On the biaxial strain in the (0001) plane required for a given mean nearest-neighbour distance of TiSnSeS3 (P3m1)

To find the biaxial strain in the (0001) plane at which TiSnSeS3 (P3m1) has a mean nearest-neighbour distance of 2.5298 Å (within 0.0010 Å), I ran a series of PBE+D3(BJ) calculations in VASP. The available settings are limited to 0, +0.8, +1.6 and +2.4 %, so the answer has to be taken from among these.

At 0 %, the calculation gives 2.5169 Å. At this point the result is too low. It is known that stretching a crystal usually moves its atoms apart, so the search moves to +1.6 %. This gives 2.5299 Å. This meets the target within the tolerance. The search is complete after two runs.